Among 9 crystals of space group Pna2_1, we looked for one with a mean nearest-neighbour distance of 2.465 Å, within 0.030 Å. The mean nearest-neighbour distance was calculated with r2SCAN in VASP 6.6.1, candidate by candidate. The table below lists the known mean atomic mass of each candidate.

```json
[
  {"candidate": "MgGeN2", "mean atomic mass (u)": 31},
  {"candidate": "MgGeSb2", "mean atomic mass (u)": 85},
  {"candidate": "ZnGeN2", "mean atomic mass (u)": 42},
  {"candidate": "MgZnO2", "mean atomic mass (u)": 30},
  {"candidate": "MgSiN2", "mean atomic mass (u)": 20},
  {"candidate": "LiAlO2", "mean atomic mass (u)": 16},
  {"candidate": "LiInSe2", "mean atomic mass (u)": 70},
  {"candidate": "MgGeP2", "mean atomic mass (u)": 40},
  {"candidate": "LiAlSe2", "mean atomic mass (u)": 48}
]
```

The choice followed earlier results for crystals of space group Pna2_1. In these, the mean nearest-neighbour distance was mostly larger where the mean atomic mass was higher.

A first calculation on LiInSe2 gave a mean nearest-neighbour distance of 2.562 Å.

This was too high. We picked ZnGeN2, with a lower mean atomic mass of 42 u. The result was 1.900 Å.

This was too low. We picked LiAlSe2, with a higher mean atomic mass of 48 u. The result was 2.425 Å.

The target window for mean atomic mass was set at 48 u to 70 u. It followed from the earlier results and the rule that guided the search. No candidate left untried had a mean atomic mass inside it. The nearest value was LiAlSe2's, 2.425 Å. The search ended there.